# Crystals that contain germanium: screening for a target density

The task is to find which of 15 crystals that contain germanium has a density of 3.635 g/cm³, within 0.400 g/cm³. The density is calculated for one candidate at a time with PBE+D3(BJ) in VASP. The mean atomic mass of each candidate, known beforehand, is given in the table below.

| candidate | mean atomic mass (u) |
|---|---|
| KGe2 (Cmmm) | 61 |
| ZnGe2P6 (R-3m) | 44 |
| ZnGe3 (Cu3Au type) | 71 |
| Ge3N4 (P6_3/m) | 39 |
| GeF4 (I-43m) | 30 |
| GeCl2 (P6_3/mmc) | 48 |
| GeSe (rock salt) | 76 |
| GeS (Pnma) | 52 |
| WGe (rock salt) | 128 |
| GeSe (Pnma) | 76 |
| PtGe (Pnma) | 134 |
| Zn3Ge2P6 (R-3m) | 48 |
| GeI2 (CdI2 type) | 109 |
| GaGeTe (P6_3mc) | 90 |
| SiGe (R-3m) | 50 |

Among crystals that contain germanium, a higher mean atomic mass has in earlier results mostly gone with a higher density, and the selection is made accordingly. For GeSe (Pnma), the first candidate, the calculation gave 5.343 g/cm³. Too high. Following the rule of thumb, KGe2 was chosen next for its lower mean atomic mass of 61 u, and it gave 3.695 g/cm³. The result matches the target of 3.635 g/cm³, so this is the crystal that was looked for. The search took two runs.